The task is to find the biaxial strain in the (001) plane at which Au3Pd2Pt2Rh (P2/m) has a mean nearest-neighbour distance of 2.792 Å, to within 0.002 Å. The calculations use PBE in VASP 6.6.1. For this question, results exist at -3, -2, -1 and 0 % only.

The first run, at -2 %, gives 2.766 Å.

The value so far is too low. Since stretching a crystal usually moves its atoms apart, the next setting to try is 0 %, which gives 2.792 Å. This is within the tolerance, so the search ends here.